Aim: find the share of Ni replaced by Pt at which Ni4Si3Ge (Pm) has a lattice parameter b of 3.5562 Å (tolerance 0.0100 Å). Method: PBE, run in the unnamed plane-wave code. The available settings are 0, 25, 50, 75 and 100 %. No runs are possible between or beyond them.

Began at 25 % and got 3.4602 Å.

The value is too low, but a single run gives no direction. Tried 50 % next and got 3.5591 Å. That meets the target of 3.5562 Å within tolerance. No further runs needed.